Tuning the uniaxial stress of TaW2Mo3 (Pm) by varying the strain along [100] under uniaxial stress

At which strain along [100] under uniaxial stress does the uniaxial stress of TaW2Mo3 (Pm) reach −1.726 GPa, within 0.400 GPa? Answered by PET-MAD-S 1.6 calculations in UPET. Settings other than -1.5, -0.75, +0.75 and +1.5 % cannot be run.

At −1.5 % the result is −4.100 GPa. More stretching needs more tensile stress. With the value too low, this points to −0.75 %, which gives −1.972 GPa. This lies within tolerance. No further runs are needed.